# Search for the biaxial strain in the (11-20) plane that gives Nb5VN6 (P-6m2) a target mean nearest-neighbour distance

At which biaxial strain in the (11-20) plane does Nb5VN6 (P-6m2) have a mean nearest-neighbour distance of 2.1457 Å? A deviation of up to 0.0020 Å is accepted. The search uses PET-OMAD-S calculations run in UPET. No runs can be made at settings other than -2, -1, 0, +1 and +2 %.

A first run at 0 % gives 2.1626 Å. The last result was too high. It follows from physics that stretching a crystal usually moves its atoms apart. The search accordingly proceeds to −2 %. The run gives 2.1278 Å. The last two results define a straight line. It meets the target near −1.0 %. The next run is at −1 %, the nearest available setting, and gives 2.1443 Å. This value is within the tolerance around the target of 2.1457 Å. The search is complete after three runs.